Let's search 10 crystals of three elements for one whose effective electron mass comes to 0.308 mₑ, within 0.010 mₑ, calculating one candidate at a time with PBE+D2 in Quantum ESPRESSO 7.5. One thing to keep in mind is that the structures were relaxed beforehand with a different method, PBE. So we start from what earlier calculations give for the minimum direct gap of each candidate:

```
candidate  structure  minimum direct gap (eV)
CdSiAs2        I-42d                    0.370
Si4GeC5         P3m1                    2.861
MgSiAs2        I-42d                    1.256
SiGe5N8        F-43m                    1.915
Al4AsP3         Amm2                    1.470
ZnSiAs2        I-42d                    0.873
Al4Sb3As        Amm2                    0.419
Sr2NF           R-3m                    1.571
Sc3InN4        Pm-3m                    0.754
Si4SnC5         P3m1                    2.203
```

So for crystals of three elements, earlier results say the minimum direct gap and the effective electron mass mostly rise together. A larger minimum direct gap tends to mean a larger effective electron mass, and we pick on that basis.

We start with CdSiAs2, whose effective electron mass comes out as 0.037 mₑ.

This undershoots. The search turns to Si4SnC5, whose minimum direct gap is larger at 2.203 eV. The result is 0.364 mₑ.

Taking a straight line through the last two results, the target lands at a minimum direct gap near 1.889 eV, so we try SiGe5N8, at 1.915 eV, and get 0.387 mₑ.

Here the rule of thumb fails, since SiGe5N8 ends up further from the target, so something besides the minimum direct gap plays a part. With the result too high, Al4AsP3 is chosen for its smaller minimum direct gap of 1.470 eV. It returns 0.312 mₑ.

This is the crystal that meets 0.308 mₑ, and we stop.